Which of 8 crystals of two elements has a minimum optical phonon frequency of 39.01 cm⁻¹, within 8.00 cm⁻¹? The minimum optical phonon frequency is calculated for one candidate at a time, with AM05 in SIESTA. For each candidate, earlier calculations provide the volume per atom. These values are given in the table.

\begin{tabular}{lr}
\hline
candidate & volume per atom (Å³) \\
\hline
InAg5 (P-62m) & 17.321 \\
CuI (wurtzite) & 27.423 \\
WSi (WC type) & 14.589 \\
AlN (wurtzite) & 10.503 \\
NbAl3 (I4/mmm) & 15.572 \\
ScNi2 (cubic Laves) & 13.097 \\
FeNi (P4/mmm) & 10.720 \\
PbTe (NiAs type) & 34.666 \\
\hline
\end{tabular}

For crystals of two elements, earlier results link the volume per atom and the minimum optical phonon frequency. A larger volume per atom mostly means a lower minimum optical phonon frequency. The choice of candidates follows this rule.

1. We start with InAg5, which gives 75.05 cm⁻¹.
2. Too high. A crystal with a larger volume per atom is next. CuI has 27.423 Å³ and gives 36.64 cm⁻¹.

The result is close enough to the target of 39.01 cm⁻¹. This crystal is the answer, found after two runs.